Among 14 crystals of space group Pm-3, one with a volume per atom of 11.3 Å³, within 0.2 Å³, is sought. Candidates are calculated one at a time with PBE in GPAW 26.7.0. The mean atomic mass of each candidate is already known:

```
candidate  mean atomic mass (u)
V6OsGe                    71.06
Nb6AlIn                   87.40
AlInMo6                   89.69
V6AlSb                    56.80
Mn6AlSi                   48.09
AlPtMo6                   99.72
Nb6GaPb                  104.29
V6GaPb                    72.82
Mo6SnPb                  112.70
AlIrMo6                   99.36
V6AlIn                    55.93
Nb6SnPb                  110.42
Cr6GaPb                   73.61
AlMo6Ge                   84.41
```

Among crystals of space group Pm-3, a higher mean atomic mass mostly goes with a larger volume per atom, according to earlier results. The search uses this.

For Nb6GaPb, the first candidate, the volume per atom is 18.3 Å³.

The value is too high, so Mn6AlSi is tried next for its lower mean atomic mass of 48.09 u. It gives 11.3 Å³.

This crystal is the one looked for, found after two runs.